Searching over the pressure to reach a target density for WSnO5 (I4mm)

The task was to find the pressure that brought the density of WSnO5 (I4mm) to 5.189 g/cm³, within 0.010 g/cm³. Each run was an LDA calculation done in SIESTA. We restricted ourselves to 0, 1.5, 3 and 6 GPa, because no calculations could be carried out at any other setting.

We began with a run at 0 GPa, which gave 4.902 g/cm³. At this point the value was too low. We knew that pressure raises the density, so we chose 3 GPa as the next setting, on the side that this pointed to. It gave 5.037 g/cm³.

A straight line through the last two runs reached the target at about 6.4 GPa. The nearest setting available was 6 GPa, which gave 5.183 g/cm³. This met the target of 5.189 g/cm³ within the tolerance, so we stopped.